This search looks for the pressure that gives SiGeSn2 (P3m1) a lattice parameter c of 7.02 Å, within 0.01 Å. All runs use PET-OMat-S in UPET. Runs can only be done at the following settings: 0, 1.5, 3 and 4.5 GPa.

The first run, at 0 GPa, gives 7.12 Å. Running 1.5 GPa next gives 7.05 Å. The choice of side comes from the fact that pressure usually shortens the lattice parameters, and the value before it was too high.

Right direction, but still short of the target. We continue to 3 GPa and get 7.00 Å. Neither 1.5 GPa nor 3 GPa gets within the tolerance, even though the target of 7.02 Å lies between their results and no other setting sits between them. 3 GPa comes closest with 7.00 Å. Drawing a straight line between the two results gives about 2.4 GPa for the target.